Goal: among 11 films that contain gallium, one with a surface energy of 2.00 J/m², within 0.07 J/m². The surface energy is calculated per candidate with PBE in VASP.

Earlier calculations give the mean nearest-neighbour distance for every candidate. These values are collected in the following table.

```
candidate           crystal structure    film  mean nearest-neighbour distance (Å)
Ga3AsN2(100)                    I-4m2   5.3 Å                               2.0335
GaIn2Sb2As(100)                  Imm2   8.9 Å                               2.6245
Al5GaN6(10-10)                   P31m  14.1 Å                               1.8740
AlGaIn2Sb4(11-20)                 R3m   6.8 Å                               2.7534
Al2GaB3P3N3(10-10)               P31m  14.3 Å                               1.7422
GaIn2Sb3(010)                    Imm2  13.8 Å                               2.7633
GaAlN2(100)                    Pmn2_1   4.8 Å                               1.8495
AlGaInSb3(11-20)                 P3m1   6.7 Å                               2.7188
Ga2PN(11-20)                      R3m   7.1 Å                               2.0303
GaAs(110)                 zinc blende  12.2 Å                               2.4737
Ga4InSb2As3(010)                 Imm2   6.4 Å                               2.5715
```

Earlier results for films that contain gallium show that those with a larger mean nearest-neighbour distance mostly have a lower surface energy. This guides the choice of the next candidate.

We start with Ga2PN(11-20) and obtain a surface energy of 0.44 J/m².

The result falls short of the target. We pick a crystal with a smaller mean nearest-neighbour distance, GaAlN2(100) at 1.8495 Å, and obtain 2.01 J/m².

This crystal is the one that was looked for, and the search ends.